To find which of 10 crystals of space group R32 reached a maximum zone-centre phonon frequency without LO shift of 649.0 cm⁻¹, within 10.0 cm⁻¹, candidates were calculated singly with PBE in VASP. Below are the candidates together with their mean nearest-neighbour distance, as found in earlier calculations.

| candidate | mean nearest-neighbour distance (Å) |
|---|---|
| YAl5N6 | 1.93 |
| MgGeO3 | 1.95 |
| ScAl5N6 | 1.93 |
| ScAlO3 | 1.97 |
| TiO2 | 1.82 |
| ScGaO3 | 2.02 |
| V3S2 | 2.29 |
| ScInO3 | 2.12 |
| PbTiO3 | 2.07 |
| Ni3S2 | 2.26 |

Earlier results for crystals of space group R32 showed that those with a larger mean nearest-neighbour distance mostly had a lower maximum zone-centre phonon frequency without LO shift, and this guided the choice. The search began with ScAl5N6, which gave 734.1 cm⁻¹. With the result too high, the next pick was ScGaO3, whose mean nearest-neighbour distance was larger at 2.02 Å. It gave 624.9 cm⁻¹. The last two points, on a straight line, placed the target at a mean nearest-neighbour distance of about 2.00 Å. Among those left, ScAlO3 with 1.97 Å came closest. Its result was 660.7 cm⁻¹. The search ended without a match. Judging by the results so far and the rule that had guided the search, the crystal we wanted should have had a mean nearest-neighbour distance between 1.97 Å and 2.02 Å, yet none of the untried candidates fell in that range. The closest result, after three runs, was that of ScAlO3, at 660.7 cm⁻¹.